Locating a required band gap among crystals of space group R-3

Calculations with HSE06 in the unnamed code are used to find which of 11 crystals of space group R-3 has a band gap of 2.99 eV to within 0.10 eV, treating one candidate at a time. The following table gives, for each candidate, the mean nearest-neighbour distance taken from earlier calculations.

```
candidate  mean nearest-neighbour distance (Å)
SnPb3O6                                 2.1760
La2MgHfO6                               2.1279
La2InFeO6                               2.0970
Sc6TeO12                                1.9910
MgZrO3                                  2.0366
La2MgMnO6                               2.0080
ZrCdO3                                  2.0847
MnNiF6                                  1.8280
Y2CdSiO6                                1.9303
CaPbO3                                  2.1700
CoPtCl6                                 2.3485
```

In earlier results for crystals of space group R-3, the mean nearest-neighbour distances and band gaps mostly move in opposite directions: a larger mean nearest-neighbour distance goes with a smaller band gap. The search draws on this.

The first calculation concerns Y2CdSiO6. Its band gap comes out at 5.22 eV. Since the value exceeds the target, the next candidate should have a larger mean nearest-neighbour distance. The calculation for La2MgHfO6, whose mean nearest-neighbour distance is 2.1279 Å, gives 6.31 eV. Contrary to the rule of thumb, the calculation for La2MgHfO6 moved the result away from the target. The mean nearest-neighbour distance is thus not all that matters, and further candidates are examined. Because the result lies above the target, the choice falls on a crystal with a larger mean nearest-neighbour distance, namely CoPtCl6 (2.3485 Å). The calculated value is 2.66 eV. Because the result lies below the target, the choice falls on a crystal with a smaller mean nearest-neighbour distance, namely SnPb3O6 (2.1760 Å). The calculated value is 1.73 eV. The value for SnPb3O6 lies further from the target than before, although the rule of thumb suggested otherwise. Factors other than the mean nearest-neighbour distance therefore play a role. The search is continued. As the value is too low, a candidate with a smaller mean nearest-neighbour distance is selected, namely CaPbO3, with 2.1700 Å. Its result is 2.95 eV. This crystal is therefore the one sought, and the search ends here.